# Locating the pressure at which BeSe (NiAs type) attains a prescribed volume per atom

Calculations with LDA in VASP are used to determine the pressure at which BeSe (NiAs type) attains a volume per atom of 13.641 Å³, to within 0.050 Å³. The search is confined to the settings 0, 2, 4, 6 and 8 GPa, since these are the only ones at which a run can be made.

Starting at 0 GPa, one obtains 14.189 Å³.
It is known that pressure lowers the volume per atom. With the current value too high, this fixes the side on which the search must continue, and the run with 4 GPa returned 13.669 Å³.
With this value inside the tolerance, the search comes to an end.